# Which share of W replaced by Mo gives WO3 (P6/mmm) the wanted volume per atom

Question: at which share of W replaced by Mo does the volume per atom of WO3 (P6/mmm) reach 15.70 Å³, within 0.01 Å³? Answered by calculations with MACE-MPA-0 in MACE. The calculations can be done at 0, 33.3, 66.7 and 100 % and at no other settings.

At 33.3 % the first run gives 15.64 Å³.

Below target. To find the direction, a second run at 66.7 %: 15.59 Å³.

Moving the other way, to 0 %, gives 15.70 Å³.

The run at 0 % gives 15.70 Å³, which meets the target. Runs made: three runs.